For C (diamond), we are looking for the strain along [001] under uniaxial stress that gives a density of 3.50 g/cm³ within 0.01 g/cm³. Each run is a PBEsol calculation in Quantum ESPRESSO. Runs are only possible at 0, +1.5, +3 and +4.5 %.

We started at 0 % and got 3.54 g/cm³. Our current value is too high, and stretching a crystal usually lowers its density. That tells us which side to search, so the next setting was +1.5 %, giving 3.50 g/cm³. With that inside the tolerance, we can stop. The search used two runs altogether.